# The in-plane stress of GaAlN2 (P-4m2) as a function of biaxial strain in the (001) plane: locating a target value

Aim of this experiment: find the biaxial strain in the (001) plane that brings the in-plane stress of GaAlN2 (P-4m2) to 4.89 GPa (tolerance 0.50 GPa). Method: LDA, as implemented in GPAW 26.7.0. Keep in mind that calculations are possible at -2, -1, +1 and +2 % and at no other settings.

At -1 %, the first calculation gives -2.85 GPa. Known from physics: more stretching needs more tensile stress. With the current value too low, the search moves to +1 % and obtains 2.57 GPa.

A straight line through the last two runs reaches the target at about +1.9 %. The nearest available setting is +2 %, which gives 4.98 GPa. That is close enough to the target, and no further run is needed.